The task is to find, among 8 crystals of space group P4/mmm, a crystal whose effective electron mass is 0.29 mₑ within 0.02 mₑ. We use PBE in VASP 6.6.1 and calculate one candidate after the other. Before these calculations, all structures were relaxed with r2SCAN. For each candidate, the band gap is known from earlier calculations, as shown in the table.

```
candidate  band gap (eV)
Ba2ZrTiO6           2.28
BaSrTi2O6           1.79
Zr3HfO8             3.38
Zr3SiO8             0.62
Ba2TiPbO6           0.81
SrSn2PbO6           1.49
RbKNb2O6            1.47
Ba2HfTiO6           2.34
```

Among crystals of space group P4/mmm, earlier results show the effective electron mass mostly rising with the band gap: a larger band gap usually means a larger effective electron mass. This guides the search.

Starting with Ba2ZrTiO6, we get an effective electron mass of 0.63 mₑ.

The result is above the target. We therefore pick a crystal with a smaller band gap, Zr3SiO8 (0.62 eV), and get 0.31 mₑ.

The result is within the tolerance, and this crystal is the one the search was after.